For RbAlO2 (Fd-3m), the biaxial strain in the (001) plane is changed until the minimum direct gap is 3.204 eV, within 0.008 eV. All runs are done with PBEsol in VASP. Only the values 0, +0.8, +1.6 and +2.4 % can be sampled in the calculations.

At 0 %, the first run gives 3.364 eV. Run one used the outermost setting, and the value came out too high. The remaining settings are all on one side. The search moved to +1.6 %. This run gave 3.256 eV.

A linear estimate from the last two runs puts the target near +2.37 %. The closest setting is +2.4 %. It gives 3.200 eV. The result is within the tolerance, so the search stops. In total we made three runs.

For reference, every run is listed below in the order it was made.

```
strain (%)  minimum direct gap (eV)
0                             3.364
1.6                           3.256
2.4                           3.200
```